**The share of Cu replaced by Ag at which Cu3TeS3Cl (R3m) reaches a target formation energy**

For Cu3TeS3Cl (R3m), the share of Cu replaced by Ag is to be found at which the formation energy comes to -0.125 eV/atom ± 0.002 eV/atom. Each setting is calculated with AM05 in SIESTA. We can perform runs at 0, 33.3, 66.7 and 100 %, but at no other settings.

At 100 %, the starting point, the calculation gives -0.106 eV/atom. The value obtained at the extreme setting used first is too high. This leaves only the settings on one side to be examined, beginning with 33.3 %, for which the calculation gives -0.142 eV/atom. The last two runs, joined by a straight line, point to roughly 65 %. The closest setting that can be used is 66.7 %, and it yields -0.125 eV/atom. The deviation from the target is now within the tolerance. The search therefore ends after three runs.